### Biaxial strain in the (001) plane needed to reach a target maximum zone-centre phonon frequency without LO shift in ScN (rock salt)

Using PET-MAD-S 1.6 in UPET 0.3.1, we determine at which biaxial strain in the (001) plane the maximum zone-centre phonon frequency without LO shift of ScN (rock salt) comes to 378 cm⁻¹, within 2 cm⁻¹. The runs were limited to 0, +0.8, +1.6 and +2.4 %, and any answer has to be chosen from among these settings.

At 0 %, the starting point, the result is 365 cm⁻¹. Run one used an extreme setting and fell short of the target. With only one direction left to try, +0.8 % came next and gave 378 cm⁻¹. Since this lies within the tolerance, the search is finished.